### A target maximum zone-centre phonon frequency without LO shift among crystals that contain niobium

A maximum zone-centre phonon frequency without LO shift of 833.8 cm⁻¹, within 20.0 cm⁻¹, is the target for a search among 12 crystals that contain niobium. Each candidate is calculated in turn with vdW-DF-cx in SIESTA.

Each candidate is listed below with its known mean atomic mass.

```
candidate         structure  mean atomic mass (u)
SrNbO3     cubic perovskite                 45.70
NbC               rock salt                 52.46
TaNbC2                 R-3m                 74.47
NbVSi2                 Immm                 50.00
NbBiO4                 Cmmm                 60.98
CsNbSe3    cubic perovskite                 92.55
ZrNbCN               P4/mmm                 52.54
NbN               rock salt                 53.46
NaNbSe2            P6_3/mmc                 68.46
NbAlO4             P2_12_12                 30.65
NbPBr                 P-6m2                 67.93
NbMo2                  Fmmm                 94.94
```

Earlier results for crystals that contain niobium show that those with a higher mean atomic mass mostly have a lower maximum zone-centre phonon frequency without LO shift. For crystals that contain niobium, this is used to guide the choice.

The first candidate is NbVSi2, with a calculated maximum zone-centre phonon frequency without LO shift of 413.9 cm⁻¹.

A lower mean atomic mass is sought because the last value is too low. The candidate NbAlO4 (30.65 u) is taken and gives 826.1 cm⁻¹.

This result is close enough to 833.8 cm⁻¹, and the crystal is taken as the one sought. In total, two runs were made.